We looked for the share of Ta replaced by V at which the volume per atom of TaN (WC type) comes to 10.42 Å³, give or take 0.10 Å³. All runs were done with LAK in VASP 6.6.1. Runs exist for 0, 33.3, 66.7 and 100 % and for no other settings.

The first run, at 66.7 %, gives 9.60 Å³. The target is higher than that, but one point isn't enough to know which way to go. A run at 33.3 % gives 10.37 Å³. That is within the tolerance, so the search stops here.